Which shear strain between [110] and [001] puts the mean nearest-neighbour distance of Ag2SnPbSe4 (I-4) at 2.6653 Å, allowing 0.0007 Å either way? Runs with PBE in VASP provide the answer. Runs were possible at a fixed set of values, namely 0, +1.12, +2.25 and +3.38 %.

The first run, at 0 %, gives 2.6701 Å. Starting at one end of the range gave a value above the target. The search can now only go in one direction. It continues with +1.12 %. The result there is 2.6669 Å. Right direction, not far enough. The search continues at +2.25 %, which yields 2.6633 Å. The two neighbouring settings +1.12 % and +2.25 % enclose the target of 2.6653 Å. Yet neither result lands within the tolerance. There is no setting in between to try. The best available is +1.12 %, at 2.6669 Å. A linear estimate places the target near +1.6 %.

The table that follows sums up the runs, from first to last.

```
strain (%),mean nearest-neighbour distance (Å)
0,2.6701
1.12,2.6669
2.25,2.6633
```